The search looks among 15 crystals of space group Cm for one with a volume per atom of 31.40 Å³ ± 0.80 Å³. Candidates are calculated one by one with r2SCAN in the unnamed plane-wave code.

Known values of mean atomic mass for all candidates:

<table>
<tr><th>candidate</th><th>mean atomic mass (u)</th></tr>
<tr><td>SiGeSnN4</td><td>39.35</td></tr>
<tr><td>MgZn5S6</td><td>45.30</td></tr>
<tr><td>AlGa3AsP3</td><td>50.50</td></tr>
<tr><td>AlIn4Sb5</td><td>109.51</td></tr>
<tr><td>Al4GaAs5</td><td>55.23</td></tr>
<tr><td>GaIn7Sb7N</td><td>108.74</td></tr>
<tr><td>Ga2AsN</td><td>57.09</td></tr>
<tr><td>ZnGaCuSe3</td><td>72.59</td></tr>
<tr><td>Sc3AlInN5</td><td>34.67</td></tr>
<tr><td>In6SbAs4P</td><td>95.11</td></tr>
<tr><td>ScAlIn2N4</td><td>44.70</td></tr>
<tr><td>AlGaIn2As4</td><td>78.25</td></tr>
<tr><td>Cu2HgSnTeSeS2</td><td>89.64</td></tr>
<tr><td>Al3In3SbAs4P</td><td>73.15</td></tr>
<tr><td>NbGa2SbO8</td><td>40.18</td></tr>
</table>

Earlier results for crystals of space group Cm show that those with a higher mean atomic mass mostly have a larger volume per atom. This guides the choice of candidates.

For Al3In3SbAs4P, the first candidate, the volume per atom comes out at 26.08 Å³. Since the value is below the target, the next candidate has a higher mean atomic mass: Cu2HgSnTeSeS2 at 89.64 u, giving 24.26 Å³. The result for Cu2HgSnTeSeS2 moved away from the target, against the rule of thumb, so the mean atomic mass is not all that counts. The search continues. To bring the value up, AlIn4Sb5 is chosen for its higher mean atomic mass of 109.51 u. It yields 33.94 Å³. The last two results, on a straight line, place the target near a mean atomic mass of 104.30 u. We take GaIn7Sb7N, the closest of the rest at 108.74 u, and obtain 31.23 Å³. This value matches the target of 31.40 Å³ within the tolerance, so the search ends with this crystal.